The task is to find the strain along [0001] under uniaxial stress at which ErSc (WC type) has a uniaxial stress of −0.50 GPa, to within 0.10 GPa. Calculations with MACE-MPA-0, performed in MACE, provide the answer. Runs are available at -1.5, -0.75, +0.75 and +1.5 % and at no other settings.

The run at −1.5 % serves as a starting point and gives −1.01 GPa. The value obtained so far is too low. Since more stretching needs more tensile stress, the next run uses −0.75 %, which gives −0.50 GPa. With this value the target of −0.50 GPa is met within the tolerance, and the search is finished.